The aim is to find the pressure at which the volume per atom of WS2 (R3m) reaches 18.17 Å³, within 0.03 Å³. This is determined by a series of optB88-vdW calculations in CP2K. Within this study, a crystal can be evaluated at 0, 0.5, 1 and 1.5 GPa only.

Starting at 0 GPa, one obtains 18.37 Å³.

So far the value is too high. It is known that pressure lowers the volume per atom. The search therefore moves to 0.5 GPa, and the result is 18.15 Å³. With this result inside the tolerance, the search is complete after two runs.